**Finding the pressure that gives Sr2TiPbO6 (P4/mmm) the wanted volume per atom**

At what pressure does the volume per atom of Sr2TiPbO6 (P4/mmm) come to 13.62 Å³, within 0.03 Å³? This is settled by calculations with SevenNet 0.13.0 using SevenNet-l3i5. In practice this question can only be addressed at 0, 1.5, 3 and 6 GPa, since these are the only settings at which runs are possible.

The first run, at 0 GPa, gives 13.94 Å³. The result so far was too high, and since pressure lowers the volume per atom, the next run used 1.5 GPa, which gave 13.78 Å³. Linear estimation from the two most recent results places the target near 3.0 GPa. The closest setting on offer is 3 GPa, where the result is 13.63 Å³. This value is within the tolerance of the target, so no further runs were needed, and the search was complete after three runs.